### Finding the strain along [001] under uniaxial stress that gives SiGe5N8 (Pm) the wanted minimum direct gap

We want to find the strain along [001] under uniaxial stress at which SiGe5N8 (Pm) has a minimum direct gap of 3.83 eV, give or take 0.01 eV. To find it, we run HSE06@PBE in GPAW. One thing to keep in mind: the structures were relaxed beforehand with a different method, PBE. Runs exist for -2, -1, 0, +1 and +2 %. Those are the only settings we can pick from.

Our first setting is 0 %, and it gives 3.74 eV. The result is too low. To find out which direction helps, we make a second run at -2 %, which comes out at 3.83 eV. Since this is within the tolerance of the target value, there is no need for another run.